We ask at which strain along [0001] under uniaxial stress the volume per atom of Mo2TeS3 (P3m1) reaches 19.556 Å³, within 0.040 Å³. We answer this with PBE+D3(BJ) calculations in VASP. Calculations are available only at 0, +1.5, +3 and +4.5 %.

Our first run uses +1.5 % and returns 19.013 Å³. The current result is too low. It is known that stretching a crystal usually gives it more volume. This points to +4.5 %, which yields 19.535 Å³. This agrees with the target within the tolerance, and the search ends.